We look for the strain along [100] under uniaxial stress at which Rb2Sn2O5 (P4/mmm) has a transverse strain of 1.047 %, within 0.100 %. The runs use PBE in VASP. We can only run the calculations at -2.4, -1.2, +1.2 and +2.4 %.

At +2.4 %, the first run gives -0.927 %. Because a crystal that is stretched in one direction usually shrinks across it, a result that is too low calls for a move toward +1.2 %. That run gives -0.491 %. From the last two runs, a straight line hits the target at roughly -3.0 %. At -2.4 %, the closest setting, the result is 1.022 %. That matches 1.047 % within the tolerance, and the search is done.